I tried to identify which of 11 crystals that contain sodium has a minimum direct gap matching 3.799 eV within 0.100 eV. For this I ran HSE06@PBE calculations in GPAW, one candidate at a time. The atomic positions and cell shapes come from a relaxation that I had done before with PBEsol. For every candidate the mean atomic mass was known beforehand, as shown in the table.

```
candidate           mean atomic mass (u)
NaNbO2 (P6_3/mmc)                  36.97
CsNaS (P4/nmm)                     62.65
Na2TaNbO6 (Fm-3m)                  41.58
NaLiB2F8 (Amm2)                    16.96
Na2NbBiO6 (R3)                     44.39
RbNaLi2O2 (Pmn2_1)                 25.72
NaLi2Sb (Heusler)                  39.66
Na2Ag2TeSe (P4mm)                  78.05
NaSb (P2_1/c)                      72.38
NaInSe2 (I4/mcm)                   73.94
Na3AsS4 (P-43m)                    34.02
```

Among crystals that contain sodium, a higher mean atomic mass mostly goes with a smaller minimum direct gap, according to earlier results. This helped me decide which candidate to try. My first calculation was for NaInSe2, with a result of 2.320 eV. Since the result was below the target, I moved to a lower mean atomic mass and tried CsNaS (62.65 u), which gave 3.783 eV. I took this crystal as the answer, having made two runs.